The goal here is to find the biaxial strain in the (001) plane at which PtIrGe2 (Pmc2_1) has a mean nearest-neighbour distance of 2.461 Å, within 0.001 Å. We answer this with PBEsol, using VASP. Keep in mind that the settings are fixed in advance. Only -1.6, -0.8, 0, +0.8 and +1.6 % can be used.

As a starting point, we take 0 %. The result is 2.469 Å.

We know that stretching a crystal usually moves its atoms apart. With the current value too high, this points to -0.8 % as the next setting, which gives 2.465 Å.

A straight line through the last two runs reaches the target at about -1.60 %. The nearest available setting is -1.6 %, which gives 2.461 Å.

That is close enough to 2.461 Å, and no further runs are needed.